This search determines the biaxial strain in the (001) plane that brings the in-plane stress of PbS (rock salt) to -2.366 GPa, within 0.200 GPa. Calculations use PBE and are performed in Quantum ESPRESSO 7.5. Runs are available only at the following settings: -1.5, -0.75, +0.75 and +1.5 %.

Starting at +1.5 %, the result is 1.843 GPa. Because more stretching needs more tensile stress, and the value obtained so far is too high, the search moves to -0.75 %. This run gives -1.126 GPa. Assuming a linear dependence between the last two runs gives -1.69 %. The closest setting available, -1.5 %, yields -2.321 GPa. This value lies within the tolerance around the target of -2.366 GPa, so the search stops here.